Question: which biaxial strain in the (001) plane gives HfIn2GeO7 (Cm) a strain normal to the plane of 3.069 %, to within 0.300 %? Runs with SIESTA 5.4.2 at the PBE level settle it. The calculations are limited to -3, -1.5, +1.5 and +3 %.

First result: −1.531 %, at +1.5 %. With the value too low and given that a crystal that is stretched in a plane usually gets thinner across it, the search continues at −1.5 %: 1.595 %.

From a straight line through the last two runs, the estimate is −2.9 %. The run at −3 %, nearest to it, gives 3.257 %. The target, 3.069 %, is met within tolerance, and the search ends.